The aim is to find, among 12 crystals that contain germanium, a crystal whose band gap is 0.994 eV within 0.090 eV. Each candidate is calculated in turn with PBE+D3(BJ) in GPAW.

The table lists the mean nearest-neighbour distance for each candidate, taken from earlier calculations.

\begin{tabular}{lr}
\hline
candidate & mean nearest-neighbour distance (Å) \\
\hline
GeSnS4 (P2/m) & 2.4624 \\
GeC3 (Pmm2) & 1.5394 \\
MgGeN2 (P3m1) & 1.8867 \\
GeSnCO (P3m1) & 2.0269 \\
GeS2 (I-42d) & 2.2444 \\
GeF2 (Pnma) & 1.9006 \\
GeSnS4 (I4\_1/a) & 2.2798 \\
GeC (P6\_3/mmc) & 1.8732 \\
Ge2TeS3 (P3m1) & 2.5112 \\
GeTe2 (P4\_2/nmc) & 2.6635 \\
GeSeS (P-3m1) & 2.4935 \\
Ge3SeS5 (P3m1) & 2.4354 \\
\hline
\end{tabular}

The choice rests on earlier results for crystals that contain germanium, in which a larger mean nearest-neighbour distance mostly comes with a smaller band gap.

GeTe2 comes first. Its band gap is 0.000 eV.

That is too low, so a crystal with a smaller mean nearest-neighbour distance comes next: Ge3SeS5, with 2.4354 Å. It gives 0.000 eV.

The value falls short, so the next candidate has a smaller mean nearest-neighbour distance: GeS2 (2.2444 Å), giving 2.227 eV.

A straight line through the last two results puts the target at a mean nearest-neighbour distance of about 2.3501 Å. Of those left, GeSnS4 (I4_1/a) comes nearest (2.2798 Å), and it gives 0.973 eV.

This crystal is the one that was looked for, so the search ends here.